# Determination of the biaxial strain in the (0001) plane that gives Ge3N4 (P6_3/m) a specified density

The aim is to determine at which biaxial strain in the (0001) plane the density of Ge3N4 (P6_3/m) reaches 5.246 g/cm³, within 0.010 g/cm³. This is addressed with calculations at the PBEsol level in the unnamed code. Calculations are available only at 0, +1, +2 and +3 %.

A first calculation at +2 % yields 5.085 g/cm³.

The value obtained so far is too low. Since stretching a crystal usually lowers its density, the next setting is +1 %, which gives 5.166 g/cm³.

A linear estimate from the last two runs places the target at about 0.0 %. The run is made at 0 %, the nearest available setting, and gives 5.246 g/cm³.

This lies within the tolerance, and no further runs are required.